Our task is to find, among 11 crystals of space group Fmm2, a crystal whose transverse speed of sound is 1.28 km/s, within 0.08 km/s. We use PET-OMAD-S in UPET and calculate one candidate after another.

The table below lists the volume per atom for each candidate, taken from earlier calculations.

| candidate | volume per atom (Å³) |
|---|---|
| Ge3Sn | 27.13 |
| Cs2Ag2Br3Cl3 | 29.14 |
| Al8Sb7As | 28.26 |
| Si3Ge | 21.76 |
| NbWMo5 | 15.66 |
| CuAg11Sn4 | 17.77 |
| Si2GeSn | 25.25 |
| Pb8Te7Se | 33.28 |
| W2MoSi4Ge2 | 13.86 |
| GaInAg2Te4 | 31.58 |
| Al4In4Sb7As | 30.82 |

Earlier results for crystals of space group Fmm2 show that those with a larger volume per atom mostly have a lower transverse speed of sound. We use this to guide our choice.

First we calculate Si3Ge and get a transverse speed of sound of 3.33 km/s. We are above the target, which points to a larger volume per atom. The next candidate is GaInAg2Te4, with a volume per atom of 31.58 Å³, and it gives 1.72 km/s. To bring the value down, we go to a crystal with a larger volume per atom: Pb8Te7Se, at 33.28 Å³. This gives 1.32 km/s. This crystal meets the target of 1.28 km/s, so no more candidates need to be checked. In total the search took three runs.